Which of these 10 crystals of space group P4mm that contain copper reaches a density of 9.388 g/cm³, within 0.100 g/cm³? We find out by running PET-OMat-S in UPET on one candidate after another. The mean atomic mass is already known for every candidate, as listed below.

| candidate | mean atomic mass (u) |
|---|---|
| AlGaCo2Cu2Ru2 | 68.0 |
| Cu2SiAsP | 52.2 |
| Cu2PbAsP | 88.0 |
| CuRuMo2 | 89.1 |
| Cu2SnAsP | 70.3 |
| MnZnAlCu | 52.7 |
| Al3CoCuPt | 66.4 |
| TiCoCuPd | 69.2 |
| HfTiCu3 | 83.4 |
| Cu2GeAsP | 61.1 |

Among crystals of space group P4mm that contain copper, a higher mean atomic mass mostly goes with a higher density, according to earlier results. That helps us pick the next candidate.

1. We begin with TiCoCuPd, which gives 8.600 g/cm³.
2. The value is too low. Going to a higher mean atomic mass, the next candidate is HfTiCu3 at 83.4 u, giving 9.335 g/cm³.

That matches 9.388 g/cm³ within the tolerance, so this crystal is our answer.